## Setting the lattice parameter c of TiNbPb2O6 (P4/mmm) by variation of pressure

The question addressed was at what pressure the lattice parameter c of TiNbPb2O6 (P4/mmm) would be 7.89 Å, with a tolerance of 0.01 Å. It was answered by a series of PBEsol calculations in Quantum ESPRESSO 7.5. The calculations were restricted to 0, 2.5, 5 and 10 GPa, and no other settings were available.

A first calculation was carried out at 2.5 GPa and gave 7.93 Å.

The current value was too high, and because pressure usually shortens the lattice parameters, the search turned to the side this implied. At 5 GPa the result was 7.89 Å.

The value was within the tolerance, so the search concluded after two runs.